## Finding the biaxial strain in the (001) plane at which FePt (P4/mmm) has a desired density of states near the Fermi level

The aim was to find the biaxial strain in the (001) plane at which FePt (P4/mmm) attained a density of states near the Fermi level of 1.336 states/eV per atom within 0.009 states/eV per atom. Calculations were performed with optB88-vdW in SIESTA. Only the settings -0.8, 0, +0.8 and +1.6 % were available for the calculations.

The first run, at 0 %, gave 1.256 states/eV per atom. The value so far was too low, so a second calculation was performed at +1.6 % to determine the direction. This gave 1.353 states/eV per atom. Because the target lay between the results at 0 % and +1.6 %, the search continued at +0.8 %, which gave 1.307 states/eV per atom. Although the target of 1.336 states/eV per atom lay between the results for the neighbouring settings +0.8 % and +1.6 %, neither was within the tolerance, and the search therefore found no suitable setting. The best result was 1.353 states/eV per atom, for +1.6 %. Interpolating linearly between the two gave an estimate of about +1.30 %.